Dependence of the mean nearest-neighbour distance of Si3Ge5 (P3m1) on the share of Ge replaced by C

Calculations with PBE, performed in VASP, are used to find the share of Ge replaced by C at which Si3Ge5 (P3m1) has a mean nearest-neighbour distance of 2.4294 Å, allowing a deviation of 0.0300 Å. Calculations are available only at the settings 0, 20, 60, 80 and 100 %.

The search begins at 80 %, where the result is 1.8378 Å. This is too low. A single run does not show which way the setting should move, so a second run is made at 100 %. It gives 1.7733 Å. Since the previous step led away from the target, the next setting, 60 %, lies on the opposite side. The result is 1.9107 Å. The last run came closer but fell short, so the setting is moved further, to 20 %. This gives 2.2687 Å. A straight line through the last two runs reaches the target at about 2 %. The nearest available setting is 0 %, which gives 2.4271 Å. The result falls within the tolerance, which ends the search after five runs.